The share of Si replaced by Ge at which SiO2 (P4_12_12) reaches the wanted density

The question was at which share of Si replaced by Ge the density of SiO2 (P4_12_12) reaches 2.350 g/cm³, to within 0.080 g/cm³. I've tried to answer it with r2SCAN calculations in the unnamed plane-wave code. The set-up only allows runs at 0, 25, 50, 75 and 100 %, so I can't check any intermediate values.

To begin with I did a run at 50 % and got 3.181 g/cm³.

Since the result is above the target and one run says nothing about the direction, I ran a second calculation at 75 %, which came to 3.562 g/cm³.

Since the last step took the value further from the target, I switched to 25 %, on the other side, which gave 2.752 g/cm³.

Going by a straight line through the two most recent runs, the target should lie near 0 %. I used the nearest available setting, 0 %, which gave 2.323 g/cm³.

That falls within the tolerance, so no further runs were needed.